### Finding a crystal with a wanted electron affinity among films that contain tellurium

Which of 10 films that contain tellurium has an electron affinity of 3.92 eV, within 0.08 eV? To find out, I calculated the electron affinity of the candidates one at a time with HSE06 in VASP 6.6.1. The structures were not relaxed in these calculations but had been relaxed with PBE before.

From earlier calculations, the band gap of every candidate is already known. The values are as follows.

| candidate | crystal structure | film | band gap (eV) |
|---|---|---|---|
| Hg3TeSeS(11-20) | P3m1 | 8.9 Å | 1.341 |
| Na2Au2TeSe(010) | Amm2 | 9.3 Å | 2.854 |
| Zn2Hg2TeSe2S(11-20) | R3m | 10.7 Å | 1.589 |
| MgTe(110) | zinc blende | 6.9 Å | 3.072 |
| ZnCdTe2(11-20) | P3m1 | 6.7 Å | 2.688 |
| Pb2TeSe(11-20) | R-3m | 4.5 Å | 1.911 |
| Ge2PbTe3(11-20) | – | 13 Å, Pb at the surface | 0.862 |
| ZnBe3Te2S2(11-20) | R3m | 3.8 Å | 4.071 |
| Ca2TeSe(11-20) | R-3m | 4.4 Å | 3.130 |
| SrCaTeS(11-20) | R3m | 11.0 Å | 2.437 |

The search was guided by a trend seen in earlier results for films that contain tellurium, namely that a larger band gap mostly comes with a smaller electron affinity. The first calculation, for ZnCdTe2(11-20), gave 3.30 eV. The result being too low, the next candidate was Pb2TeSe(11-20), which has a smaller band gap (1.911 eV). It gave 3.32 eV. This value is too low. A smaller band gap was called for, so I chose Hg3TeSeS(11-20), at 1.341 eV, which gave 4.44 eV. Joining the last two results by a straight line suggests a band gap of about 1.606 eV. I took Zn2Hg2TeSe2S(11-20) (1.589 eV), the nearest of those left, and obtained 4.36 eV. I regret that the search ended without finding a crystal that meets the requirement. By the rule that guided it and by the results obtained, the band gap of the wanted crystal should fall between 1.589 eV and 1.911 eV. No untried candidate lies in that interval. Of all the crystals computed, Zn2Hg2TeSe2S(11-20) came closest, with 4.36 eV.